Finding the biaxial strain in the (11-20) plane that gives AgPd (P3m1) a chosen volume per atom

We want the biaxial strain in the (11-20) plane that brings the volume per atom of AgPd (P3m1) to 15.795 Å³. A deviation of up to 0.030 Å³ is accepted. The runs use EAM, in LAMMPS 22 Jul 2025. Runs are only possible at -2.4, -1.2, 0, +1.2 and +2.4 %.

At 0 %, the starting point, the value is 15.852 Å³. The current value is too high. It is known that stretching a crystal usually gives it more volume. This points towards −1.2 %, which gives 15.692 Å³. Here no setting is good enough. The target, 15.795 Å³, lies between the results for −1.2 % and 0 %, which are neighbours. Both are outside the tolerance. Of the two, 0 % comes closest with 15.852 Å³. Interpolating linearly, the target would be reached at about −0.4 %.